**The pressure at which GaInTe2 (I4/mcm) reaches a target lattice parameter a**

This section records a search for the pressure that brings the lattice parameter a of GaInTe2 (I4/mcm) to 8.362 Å, with a tolerance of 0.020 Å. All runs use HSE06 in VASP. Calculations are available only at the following settings: 0, 1, 2 and 4 GPa.

Starting at 0 GPa, the result is 8.503 Å. It is known that pressure usually shortens the lattice parameters. With the current value too high, the next run therefore uses 2 GPa and returns 8.244 Å. A straight line through the last two runs reaches the target at about 1.1 GPa. The nearest available setting is 1 GPa, which gives 8.369 Å. The result agrees with the target of 8.362 Å within the tolerance, so the search stops here.

The following table gives each of these runs in turn, in the order in which they were carried out.

| pressure (GPa) | a (Å) |
|---|---|
| 0 | 8.503 |
| 2 | 8.244 |
| 1 | 8.369 |